## Which of the crystals that contain magnesium has the wanted effective hole mass?

Consider 10 crystals that contain magnesium. Using PBE+D3(BJ) in VASP, we calculate the effective hole mass candidate by candidate until one reaches 2.19 mₑ within 0.08 mₑ. The crystal structures used here had been relaxed beforehand with another method, PBEsol.

The band gap of every candidate is already known from earlier calculations, and the values are collected in the following table.

| candidate | structure | band gap (eV) |
|---|---|---|
| Mg2Cd2Se3S | Cm | 1.56 |
| Mg2SiSnN4 | I-4 | 2.16 |
| MgZnSi2O6 | R3 | 4.64 |
| Mg7PbTe2Se6 | Amm2 | 1.84 |
| MgZn3TeS3 | P3m1 | 0.41 |
| MgZnO2 | Cm | 1.97 |
| MgCd2HgTe4 | Cm | 0.75 |
| MgAg2SiS4 | I-4 | 1.84 |
| MgCdSeS | Cm | 1.63 |
| Mg3Zn2CdO6 | P3m1 | 1.64 |

Earlier results for crystals that contain magnesium show that those with a larger band gap mostly have a larger effective hole mass, and we use this to guide the choice among the candidates.

The search opens with Mg2SiSnN4, whose effective hole mass is 1.09 mₑ. That falls short, so we pick a candidate with a larger band gap, namely MgZnSi2O6 (4.64 eV), which yields 2.22 mₑ. With this result the search ends, since the crystal matches the target of 2.19 mₑ.